### Screening crystals of space group Cm by minimum direct gap

The task: find, among 9 crystals of space group Cm, a crystal whose minimum direct gap is 5.20 eV, within 0.03 eV. Each candidate gets its own r2SCAN+rVV10 calculation in VASP.

Earlier calculations give the volume per atom of each candidate:

```
candidate,volume per atom (Å³)
Sn8TeSe7,28.0
PtSn2Se3S3,23.2
Sn8TeO7,22.5
MoTeSe,23.3
MgPbSe2,26.9
NaCNO,13.2
Sn3Bi6Te11Se,33.8
Sn8TeS7,25.9
Sc6Sn3Te11Se,30.5
```

Earlier results on crystals of space group Cm point to a trend: where the volume per atom is larger, the minimum direct gap is mostly smaller. This trend guides the choice. The first candidate is MgPbSe2. It gives 1.28 eV. The value is too low. Next comes Sn8TeO7, whose volume per atom of 22.5 Å³ is smaller, and it gives 1.48 eV. Since the value lies below the target, we move to a smaller volume per atom and take NaCNO, at 13.2 Å³. It yields 5.19 eV. This is the crystal we are looking for, so the search stops here.